Goal: find the biaxial strain in the (001) plane at which the volume per atom of Ta2NbSi6 (C222) reaches 14.900 Å³, within 0.050 Å³. Calculated with PBE in VASP. We can compute at -2, -1, 0, +1 and +2 % and at no other settings.

First run at 0 %: 14.680 Å³.

Value too low at this point. Stretching a crystal usually gives it more volume, so we try +2 % next. The run gives 15.172 Å³.

From a straight line through the last two results: about +0.9 %. Nearest setting, +1 %, gives 14.924 Å³.

This meets the target of 14.900 Å³. Done after three runs.